Target: a formation energy of -1.25 eV/atom, within 0.10 eV/atom. Candidates: 14 crystals that contain yttrium. Method: PBE in CP2K, one candidate per run. Values of volume per atom for each candidate, from earlier calculations, are listed below.

```
candidate          volume per atom (Å³)
YNbSiGeO8 (I-4m2)                  11.8
Y3TaO7 (C222_1)                    13.5
YNi (Pnma)                         20.3
YScN2 (C2)                         13.2
YPO4 (I4_1/amd)                    12.3
Y3InN4 (R-3m)                      14.4
LuYBiSb (R3m)                      30.2
YInSi2O7 (C2)                      12.9
KYPt2As2 (Pmm2)                    22.5
YTaO4 (Pmn2_1)                     22.0
YAuAs2 (P4/nmm)                    20.6
YCuTeO (Pmm2)                      21.4
KYS2 (R-3m)                        26.1
YTaO4 (P2_1)                       12.1
```

For crystals that contain yttrium, earlier results indicate that a larger volume per atom mostly goes with a higher formation energy. The next candidate is chosen on this basis.

1. YScN2 is calculated first and gives -1.83 eV/atom.
2. Too low. Moving to a larger volume per atom, the next run is Y3InN4 (volume per atom 14.4 Å³), with a result of -1.24 eV/atom.

Y3InN4 meets the target with -1.24 eV/atom, after two runs.